The strain normal to the plane of MgZnO2 (P3m1) as a function of biaxial strain in the (0001) plane: locating a target value

The question is at which biaxial strain in the (0001) plane the strain normal to the plane of MgZnO2 (P3m1) reaches −1.678 %, within 0.300 %. We answer it with rigid-ion Morse calculations in LAMMPS 22 Jul 2025. No settings other than -2, -1, +1 and +2 % can be used for a run.

At −1 %, the first calculation gives 1.416 %. Known from physics: a crystal that is stretched in a plane usually gets thinner across it. With the current value too high, the search moves to +2 % and obtains −3.748 %. Drawing a straight line through the last two results, we expect the target near +0.8 %. The closest setting we can use is +1 %. It gives −1.611 %. The result is within the tolerance, which completes the search. In total we made three runs.